The question is at which thickness of a film with (110) faces the density of states near the Fermi level of FeCo (CsCl type) comes to 0.80 states/eV per atom, within 0.01 states/eV per atom. It was answered by calculations with PBEsol using GPAW 26.7.0. No settings other than 4, 5.9, 7.9 and 9.9 Å can be used in the calculations.

At 7.9 Å, the first calculation yielded 0.68 states/eV per atom.

As the value was too low and the direction of change was not yet known, a second run was made at 5.9 Å. It gave 0.73 states/eV per atom.

Since the last step approached the target without reaching it, the setting was moved further, to 4 Å, yielding 0.81 states/eV per atom.

This lies within the tolerance, and the search was ended after three runs.